**GeTe (R3m): finding the pressure that gives the wanted band gap**

For GeTe (R3m), which pressure gives a band gap of 1.017 eV? A result within 0.010 eV counts. We find out with B3PW91 in PySCF. Before these calculations, the structures had been relaxed with r2SCAN. The calculations can be done at 0, 1, 2, 3 and 4 GPa. No other settings are available.

First run: at 0 GPa, we get 1.218 eV. The first run sat at one end of the settings, and the value was too high. There is nowhere to go but the other way. So the next run uses 2 GPa, which gives 1.083 eV.

A straight line through the last two points meets the target at roughly 3.0 GPa. So we try 3 GPa next. The result is 1.015 eV. The search ends here, after three runs, since this result meets the target within the tolerance.